## Biaxial strain in the (0001) plane as a means of setting the volume per atom of GaInAsP (R3m)

Using UPET with PET-OMat-S, we determine the biaxial strain in the (0001) plane at which the volume per atom of GaInAsP (R3m) comes to 25.405 Å³, allowing a tolerance of 0.040 Å³. Runs are limited to -1, -0.5, 0, +0.5 and +1 %, and no intermediate settings are available.

A first calculation is made at 0 % and gives 25.193 Å³.

So far the value is too low. It is known that stretching a crystal usually gives it more volume. The search therefore moves to +1 %, which gives 25.576 Å³.

A straight line through the last two runs reaches the target at about +0.55 %. The nearest available setting is +0.5 %, which gives 25.387 Å³.

With this, the target of 25.405 Å³ is met within the tolerance, and the search stops here.